Here we look for a crystal among 11 crystals of space group P4_2/mcm with a formation energy of −0.9546 eV/atom, within 0.1000 eV/atom, calculating the formation energy with PBEsol in VASP candidate by candidate.

The mean atomic mass of each candidate is already known and listed below.

```
candidate    mean atomic mass (u)
Cs2TiAg2S4                   73.1
Sb2O3                        58.3
GaTlTeSe                    120.2
Cs2TiAg2Te4                 115.5
Cs2TiAg2Se4                  93.9
GaInTeSe                     97.8
KBiF6                        45.3
SrHf2PbO6                    74.8
Sc2O3                        27.6
KTaF6                        41.8
ScAl2BiO6                    40.4
```

As a guide, earlier results show that crystals of space group P4_2/mcm with a higher mean atomic mass mostly have a higher formation energy.

The first crystal calculated is KTaF6. Its formation energy is −3.2618 eV/atom. The value falls short, so the search turns to GaInTeSe, whose mean atomic mass is higher at 97.8 u. Its result is −0.3539 eV/atom. From a straight line through the last two points, the target corresponds to a mean atomic mass of roughly 86.2 u. Among the remaining crystals, Cs2TiAg2Se4 with 93.9 u comes closest. It gives −0.9489 eV/atom. That matches −0.9546 eV/atom within the tolerance, so this crystal is the one sought, found after three runs.